What biaxial strain in the (001) plane brings the volume per atom of AlNi (CsCl type) to 11.77 Å³? We accept anything within 0.01 Å³ and find it with PBEsol calculations in SIESTA. The settings we can run are -1.5, -0.75, 0, +0.75 and +1.5 %, and those are the only ones available to us.

The first run is at 0 %, and it gives 11.81 Å³.

The result is too high. It helps to recall that stretching a crystal usually gives it more volume. Following that, we try -0.75 %, which gives 11.78 Å³. This is close enough to 11.77 Å³, and we can stop after two runs.